## Picking a crystal with a given formation energy from crystals of space group Fd-3m

Goal: among 11 crystals of space group Fd-3m, find one whose formation energy is -0.8911 eV/atom, allowing 0.1000 eV/atom either way. We run PBEsol in VASP 6.6.1 for one candidate at a time. We start from the mean nearest-neighbour distance of the candidates, which earlier calculations have already provided.

| candidate | mean nearest-neighbour distance (Å) |
|---|---|
| Os2As2O7 | 2.01 |
| Hf2Sb2O7 | 2.12 |
| CsW2S6 | 2.52 |
| Sc2Zr2O7 | 2.10 |
| Ni3S4 | 2.18 |
| Fe3S4 | 2.14 |
| ZrTaC2 | 2.25 |
| CsTe2O6 | 2.12 |
| Hf3N4 | 2.10 |
| Nd2Zr2O7 | 2.14 |
| LiAl | 2.74 |

For crystals of space group Fd-3m, earlier results suggest that the mean nearest-neighbour distance and the formation energy tend to rise together: a larger mean nearest-neighbour distance mostly means a higher formation energy. That guides which candidate to try.

First up is Nd2Zr2O7, with a formation energy of -3.5386 eV/atom.

To bring the value up, we choose a crystal with a larger mean nearest-neighbour distance, namely CsW2S6 (2.52 Å). The result is -0.4546 eV/atom.

That is too high, so we pick a crystal with a smaller mean nearest-neighbour distance next: ZrTaC2, whose mean nearest-neighbour distance is 2.25 Å. It gives -0.8516 eV/atom.

This crystal meets the target of -0.8911 eV/atom within the tolerance, and the search ends.